Maximum zone-centre phonon frequency without LO shift among crystals that contain lithium

Which of 13 crystals that contain lithium has a maximum zone-centre phonon frequency without LO shift of 368.8 cm⁻¹, within a tolerance of 20.0 cm⁻¹? To answer this, the maximum zone-centre phonon frequency without LO shift is computed for each candidate in turn with PET-MAD-S 1.6 in UPET. The table below lists the volume per atom of every candidate, taken from earlier calculations.

| candidate | structure | volume per atom (Å³) |
|---|---|---|
| NaLiBrCl | R3m | 21.295 |
| LiTa2SbN4 | I-4m2 | 10.903 |
| LiZnPSe4 | I-4 | 24.951 |
| BaLiSb | P-6m2 | 32.200 |
| KLiPdBr4 | Pmmm | 29.673 |
| LiNbP2 | R-3m | 17.030 |
| Li3WCl6 | Fm-3m | 22.762 |
| CaLiInF6 | P-31c | 13.237 |
| LiAuSe | P6_3/mmc | 20.278 |
| LiIn2Rh | Heusler | 16.834 |
| LiGaF4 | P-43m | 12.309 |
| Li4BrN | R-3m | 13.742 |
| BaLiGaF6 | P312 | 14.530 |

Earlier results for crystals that contain lithium show that those with a larger volume per atom mostly have a lower maximum zone-centre phonon frequency without LO shift, and this tendency guides the choice of candidates.

The first candidate is CaLiInF6, and its maximum zone-centre phonon frequency without LO shift comes out at 528.6 cm⁻¹. Because this value is above the target, the next calculation concerns LiAuSe, whose volume per atom is larger, at 20.278 Å³. It returns 235.2 cm⁻¹. According to a straight line through the two most recent results, the target corresponds to a volume per atom of about 17.072 Å³. The candidate closest to this value is LiNbP2, with 17.030 Å³, and it produces 364.7 cm⁻¹. This crystal thus satisfies the condition of the search, which ends here.